The aim is to find the biaxial strain in the (001) plane at which the density of Ti7Al4Cu3 (P4mm) reaches 4.908 g/cm³, within 0.006 g/cm³. This is determined from MACE-MPA-0 calculations in MACE. The available settings are limited to -3, -2, -1 and 0 %.

At 0 %, the first calculation gives 4.870 g/cm³. The last result is too low. Given that stretching a crystal usually lowers its density, the search moves to -2 %. This setting yields 4.944 g/cm³. The last two runs define a straight line that meets the target at about -1.0 %. Running at the nearest available setting, -1 %, gives 4.906 g/cm³. The value falls inside the tolerance, which ends the search.